To find the share of Se replaced by S for which the lattice parameter b of CdSe (wurtzite) equals 7.146 Å within 0.020 Å, we run a series of PBEsol calculations in VASP. The choice is restricted to the settings 0, 25, 50, 75 and 100 %, since runs are possible at these values only.

Our first run is at 0 % and gives 7.459 Å. Next came 25 %, which gave 7.381 Å. It was chosen because the first run, made at the outermost setting, had produced a value that was too high, leaving only the settings on one side. We are heading in the right direction but are not there yet. A run at 50 %, further along, gives 7.304 Å. Going the right way, but not yet far enough, we take the next run at 75 % and obtain 7.227 Å. The last step went the right way but not far enough, so we continue to 100 %. It gives 7.152 Å. That is within the tolerance, so the search stops here.